The aim is to find the pressure at which the lattice parameter a of CoRuMo4 (R-3m) reaches 3.7941 Å, within 0.0020 Å. Calculations with PET-OMat-S in UPET answer this. Runs were possible only at the settings 0, 1.5, 3 and 6 GPa.

The first run, at 6 GPa, gives 3.7603 Å. The value obtained so far is too low. Since pressure usually shortens the lattice parameters, the search moves to 3 GPa. This run gives 3.7814 Å.

Fitting a straight line to the last two runs points to about 1.2 GPa. We take 1.5 GPa as the nearest option. The result is 3.7928 Å. This value meets the target of 3.7941 Å within the tolerance. The search is complete.

The following table repeats each run from the text above in sequence.

```
pressure (GPa),a (Å)
6,3.7603
3,3.7814
1.5,3.7928
```